A band gap of 1.94 eV, within 0.20 eV, is sought among 10 crystals that contain sulfur. Candidates are calculated one after another with mTASK in VASP 6.6.1. All structures were first relaxed with r2SCAN. The values were then calculated on these structures.

Each candidate's mean atomic mass is known beforehand, as listed below.

| candidate | mean atomic mass (u) |
|---|---|
| HgS (rock salt) | 116.3 |
| HfZnCu2S4 (I-42m) | 62.4 |
| CaSO4 (Cmcm) | 22.7 |
| Cu3AsSe2S2 (Cmm2) | 61.0 |
| TiSnS4 (Imma) | 49.1 |
| Pb4Se3S5 (Cm) | 102.2 |
| Cu3AsS4 (P-43m) | 49.2 |
| IrSbS (P2_13) | 115.3 |
| Zn3BeS4 (P-43m) | 41.7 |
| SnS2 (Fd-3m) | 60.9 |

Among crystals that contain sulfur, a higher mean atomic mass mostly goes with a smaller band gap, according to earlier results. The search made use of this.

1. The first calculation, for SnS2, gives 2.31 eV.
2. The result is above the target. So the next candidate has a higher mean atomic mass: HfZnCu2S4, at 62.4 u. It gives 1.89 eV.

This crystal is therefore the one sought.